## The search for a given band gap among crystals of four elements

This section searches 8 crystals of four elements for one whose band gap equals 1.03 eV, allowing a deviation of 0.06 eV. Each candidate is calculated separately in VASP with PBE+D4+U. Earlier calculations provide the volume per atom for every candidate. These values are collected below.

| candidate | structure | volume per atom (Å³) |
|---|---|---|
| ZnAlInO4 | R3m | 11.2 |
| Cs2AlCuI6 | Fm-3m | 36.5 |
| Cs2AlCuBr6 | Fm-3m | 29.2 |
| MgAlInO4 | R3m | 11.3 |
| Ga2Cu2SeS3 | C2 | 19.2 |
| In2Cu2SeS3 | C2 | 21.9 |
| Cs2AlCuCl6 | Fm-3m | 24.9 |
| AlInCdO4 | R3m | 12.4 |

Among crystals of four elements, a larger volume per atom has generally been found to accompany a smaller band gap in earlier results. The selection of candidates is guided accordingly. Starting with Cs2AlCuCl6, the calculated band gap is 1.93 eV. To lower the result, a candidate with a larger volume per atom is selected, namely Cs2AlCuI6 (36.5 Å³). It yields 0.00 eV. The straight line defined by the last two results reaches the target at a volume per atom of approximately 30.3 Å³. The next calculation is therefore made for Cs2AlCuBr6, whose volume per atom of 29.2 Å³ is closest, and gives 1.00 eV. This crystal is therefore the one that was sought, and the search ends after three runs.